For Rb2HgF4 (I4/mmm), the pressure required to bring the volume per atom to 20.337 Å³, within 0.050 Å³, was established by a series of r2SCAN calculations with VASP. The search is limited to the values 0, 0.5, 1, 1.5 and 2 GPa, at which calculations can be performed.

At 0 GPa, a value of 20.703 Å³ was obtained.
The value obtained so far was too high. Since pressure lowers the volume per atom, the search moved to 1 GPa, which gave 20.216 Å³.
Since the target is bracketed by the runs at 0 GPa and 1 GPa, a run at 0.5 GPa, between the two, was performed, yielding 20.446 Å³.
The search ends without a suitable setting. The target of 20.337 Å³ lies between the results for the neighbouring settings 0.5 GPa and 1 GPa, but neither of them is within the tolerance. The closest result, 20.446 Å³, is obtained with 0.5 GPa. Linear interpolation between the two results places the target at approximately 0.74 GPa.